Selecting from crystals that contain sulfur by their band gaps

Which of 11 crystals that contain sulfur has a band gap of 2.02 eV, within 0.08 eV? To find out, the band gap is calculated with HSE06@PBE in GPAW for one candidate at a time. For the structures themselves, a prior relaxation with r2SCAN was used.

The table below lists the mean atomic mass of each candidate, which is already known.

```
candidate,mean atomic mass (u)
Be2CdHgS4 (P3m1),57.41
Zn6Te4SeS (P3),84.48
Mg2GaAgS4 (Pmn2_1),44.31
Pb6Te2Se3S (Cm),147.28
CdS (zinc blende),72.23
BaMoS4 (I4_1/a),60.25
MgS (rock salt),28.18
Ag3SBr (R3),87.11
Cd3SeS2 (P3m1),80.05
CdZnS2 (P6_3mc),60.48
Ba4Te3S (Pm-3m),120.52
```

Among crystals that contain sulfur, a higher mean atomic mass has mostly gone together with a smaller band gap in earlier results, and the search makes use of this. Calculated first, Ag3SBr has a band gap of 1.49 eV. Since the value falls short of the target, the search moves to CdS, whose mean atomic mass of 72.23 u is lower. Its result is 1.98 eV. That matches the target of 2.02 eV within the tolerance, so this is the crystal that was looked for.